### A search for a wanted Debye temperature among crystals of space group I4/m

The task is to find, among 15 crystals of space group I4/m, a crystal with a Debye temperature of 673.5 K. The tolerance is 20.0 K. The calculations use PBEsol in the unnamed code, one candidate at a time. We already have the volume per atom of each candidate from earlier calculations. The values are as follows.

```
candidate  volume per atom (Å³)
Ba4PbO5                    20.0
Pd4W                       14.5
Sc4AlN5                    10.6
Ti5Se4                     17.5
Ag4TeSe5                   20.9
ZrO2                       14.2
Ni4W                       11.3
HfTi4N4                    10.7
Ba4CaO5                    19.2
Sn4S5                      23.8
Cu4W                       12.3
TaPt4                      15.3
Sc5GeTe4                   23.7
Tl2TeS4                    26.6
CrPt4                      14.4
```

Within crystals of space group I4/m, crystals with a larger volume per atom mostly show a lower Debye temperature. This comes from earlier results. It guides which candidate we try.

Ti5Se4 is the first candidate. It gives a Debye temperature of 381.1 K.

This is below the target. A smaller volume per atom should help. Sc4AlN5 has a volume per atom of 10.6 Å³, and its result is 914.6 K.

Drawing a straight line through the two latest results gives a volume per atom of about 13.7 Å³. The nearest candidate left is ZrO2, with a volume per atom of 14.2 Å³. Its result is 393.6 K.

A straight line through the last two results puts the target at a volume per atom of about 12.3 Å³. Among the remaining candidates, Cu4W comes nearest, at 12.3 Å³. It gives 262.9 K.

With Cu4W, the value moved the wrong way. The rule of thumb does not hold here. The volume per atom alone does not decide the result. We continue. Since the result is too low, the next candidate has a smaller volume per atom. It is HfTi4N4, whose volume per atom is 10.7 Å³. The calculation gives 670.8 K.

This is within the tolerance of the target. This crystal is the one we were looking for.